The band gap of SiCO4 (Cmmm) is to be brought to 2.10 eV, within 0.01 eV, by choosing the pressure. PBE+D3(BJ) calculations in GPAW 26.7.0 are used. The possible settings are 0, 1, 2 and 3 GPa. Values between them were not calculated.

The search starts at 1 GPa. This gives 1.99 eV. This falls short of the target. A second run is needed to find the direction. At 2 GPa, the value is 2.10 eV. With 2.10 eV at 2 GPa, the target is met. The search used two runs.